Finding the pressure that gives Au2S (Pn-3m) a desired lattice parameter a

At which pressure does the lattice parameter a of Au2S (Pn-3m) come to 5.209 Å, within 0.005 Å? We settle this by calculations with PET-MAD-S 1.6 in UPET. Calculations are available only at the following settings: 0, 1, 2 and 4 GPa.

We begin at 1 GPa and obtain 5.275 Å. With the result too high, we can rely on a simple physical fact: pressure usually shortens the lattice parameters. The setting that this suggests next is 4 GPa, and it gives 5.208 Å. With that, the target is met within the tolerance, and the search ends.